Our task is to find the biaxial strain in the (11-20) plane at which MoB2 (P6_3/mmc) has a mean nearest-neighbour distance of 1.9844 Å, within 0.0020 Å. Calculations with PBEsol, run in GPAW 26.7.0, will answer it. Only the settings 0, +1.5, +3 and +4.5 % are open to calculation, and no values in between can be tried.

We begin at 0 % and obtain 1.9430 Å.

So far the value is too low. Physics gives a clear hint here: stretching a crystal usually moves its atoms apart. Following that hint, we move to +1.5 % and obtain 1.9558 Å.

The last two points, joined by a straight line, reach the target at about +4.9 %. At +4.5 %, the nearest setting, the result is 1.9842 Å.

The search is finished, since this value is close enough to 1.9844 Å. It took three runs.